## The mean nearest-neighbour distance across crystals of space group P6_3/mmc and the search for a target value

We have 17 crystals of space group P6_3/mmc. We want one with a mean nearest-neighbour distance of 2.464 Å, give or take 0.030 Å. Each candidate is calculated in turn with PBEsol in GPAW 26.7.0.

We already know the mean atomic mass of every candidate. It is listed below:

| candidate | mean atomic mass (u) |
|---|---|
| Ni2Ge | 63.34 |
| BaGe3 | 88.81 |
| Mn3Ir | 89.26 |
| ZrBeSi | 42.77 |
| Nb2Co3Ni | 70.22 |
| NaAuS | 84.01 |
| GaAu2 | 154.55 |
| Sr | 87.62 |
| Pt2Ge | 154.26 |
| ScTe | 86.28 |
| MgHCl | 20.25 |
| Pd2Ge | 95.16 |
| HfNb4C3 | 73.27 |
| NbAs | 83.91 |
| SrLiSn | 71.09 |
| LiAuTe | 110.50 |
| CoGe | 65.78 |

Earlier results on crystals of space group P6_3/mmc help here. Where the mean atomic mass is higher, the mean nearest-neighbour distance is mostly larger. The next candidate is chosen on this basis.

First candidate: MgHCl, with a mean nearest-neighbour distance of 2.028 Å. The last result is too low. So the next candidate has a higher mean atomic mass: ZrBeSi, at 42.77 u. It gives 2.362 Å. Linear estimate from the last two results: mean atomic mass about 49.65 u. Closest remaining candidate Ni2Ge (63.34 u) gives 2.366 Å. We are below the target. We pick a crystal with a higher mean atomic mass. That is Nb2Co3Ni, with 70.22 u, and it gives 2.478 Å. That crystal meets the target of 2.464 Å. The search ends after four runs.